**The density across crystals of space group P4/mmm: a search for one value**

Among 14 crystals of space group P4/mmm, we look for one with a density of 15.82 g/cm³, within 0.50 g/cm³. We calculate candidates one by one with PBEsol+D3 in GPAW 26.7.0.

We already know the mean atomic mass of every candidate, as the table shows.

| candidate | mean atomic mass (u) |
|---|---|
| ZrTiN2 | 41.78 |
| Al2Cu | 39.17 |
| FeSi2 | 37.34 |
| AlNi | 42.84 |
| NiPt | 126.89 |
| NbRh | 97.91 |
| CuCl2 | 44.82 |
| FePt | 125.46 |
| Al3Cu | 36.12 |
| CuAu | 130.26 |
| MgSi | 26.20 |
| Ta2CN | 96.98 |
| MgCdS2 | 50.21 |
| CuO | 39.77 |

Earlier results for crystals of space group P4/mmm show that those with a higher mean atomic mass mostly have a higher density. We use this to guide the choice. For AlNi, our first candidate, the density is 6.17 g/cm³. We need a higher value, so we choose FePt, with a higher mean atomic mass of 125.46 u. Its result is 15.88 g/cm³. This crystal meets the requirement, and we end the search.